The question was which of 12 crystals of four elements had a mean nearest-neighbour distance of 2.5613 Å, within 0.0200 Å. I calculated the mean nearest-neighbour distance for one candidate at a time with PBEsol in GPAW.

The table below gives the known mean atomic mass of each candidate.

```
candidate    structure  mean atomic mass (u)
MnTl2GeTe4       I-42m                 130.8
In3CuAu2Sn6       P3m1                 126.2
In2CuAuSn6          C2                 120.2
CoPtSiGe        Pmn2_1                  88.7
NbMnAlCo         F-43m                  58.4
KCrAs2S7            C2                  42.3
GaInHgTe4         Ama2                 127.9
Li2WGeS6            R3                  46.3
BaHgAsF         P4/nmm                 108.0
Na2CdSnTe4       I-42m                  98.4
Al2Ga2BiSb3       Pmm2                  96.0
LaYAl2O6           R32                  37.8
```

Earlier results for crystals of four elements showed that those with a higher mean atomic mass mostly had a larger mean nearest-neighbour distance, so I used that to guide the choice.

The search began with In2CuAuSn6, for which I got 2.7567 Å. Since the value was too high, I went for Al2Ga2BiSb3, with a lower mean atomic mass of 96.0 u. It came out at 2.6653 Å. A linear estimate from the previous two results put the target at a mean atomic mass near 68.5 u. Next was NbMnAlCo, whose mean atomic mass of 58.4 u was the closest left, and it came out at 2.5496 Å. That matched the target of 2.5613 Å within the tolerance, which made this crystal the answer.